For GeSe (Pnma), the aim is a band gap of 1.38 eV within 0.01 eV, reached by varying the number of layers. The runs use HSE06@PBE in GPAW 26.7.0. A relaxation with rev-vdW-DF2 preceded these calculations and supplied the crystal structures. Runs can be carried out at 1, 2, 3 and 4 layers, and at no other setting.

The first run, at 1 layer, gives 1.51 eV. The value from the first run, made at the end of the available range, is too high. The search accordingly moves to the settings that remain on one side, beginning with 3 layers, which gives 1.38 eV. With the result inside the tolerance, the search is complete after two runs.